**Tuning the in-plane stress of Li2W2O7 (P-1) through the biaxial strain in the (001) plane**

At which biaxial strain in the (001) plane does the in-plane stress of Li2W2O7 (P-1) come to 2.3 GPa, within 0.2 GPa? Calculations with r2SCAN in VASP answer this. No values are stored for settings other than -2, -1, +1 and +2 %.

First, at +1 %: 1.3 GPa. So far the result is too low, and more stretching needs more tensile stress. This points to +2 % as the next setting. It gives 2.4 GPa. Since this lies within the tolerance of the target, no further runs are needed. Interpolated between the runs, +1.91 % is roughly where exactly 2.3 GPa would be reached.